Target: a mean nearest-neighbour distance of 2.5282 Å for Ti2NiPd3Ge3 (Amm2), with a tolerance of 0.0007 Å. We vary the biaxial strain in the (001) plane and calculate each case with r2SCAN in VASP 6.6.1. The available runs are at -2.25, -1.5, -0.75 and 0 % only.

Starting from 0 %, we obtain 2.5344 Å. The current value is too high, and stretching a crystal usually moves its atoms apart. So the next run uses −0.75 %. The result is 2.5339 Å. Right direction, too short a step. At −1.5 %, further on, we get 2.5280 Å. The result matches 2.5282 Å within the tolerance, which ends the search after three runs.